**Finding the thickness of a film with (11-20) faces that gives GaAlAs2 (R3m) the wanted ionisation energy**

This memo records a search for the thickness of a film with (11-20) faces at which GaAlAs2 (R3m) reaches an ionisation energy of 5.378 eV, give or take 0.004 eV. All runs use LDA in GPAW 26.7.0. I can run the calculation at 4, 6, 8 and 10 Å and at no other setting.

My first setting was 10 Å, which gives 5.330 eV. I began at one end of the available settings. The value was too low, so the only settings left to try were on one side, and I continued with 6 Å. It gave 5.380 eV. This is close enough to the target of 5.378 eV, and the search ends after two runs.